# Target mean nearest-neighbour distance for Ga4As3P (P-43m) and the share of As replaced by Sb that yields it

Target: a mean nearest-neighbour distance of 2.4372 Å for Ga4As3P (P-43m), within 0.0050 Å. The share of As replaced by Sb is varied. Runs use PBEsol in VASP. Runs are available only at 0, 33.3, 66.7 and 100 %.

Run 1 at 0 % gives 2.4039 Å.

Since the first value was too low and came from an end setting, the search can only move one way. It moves to 33.3 %, which gives 2.4405 Å. This is within the tolerance. The search ends.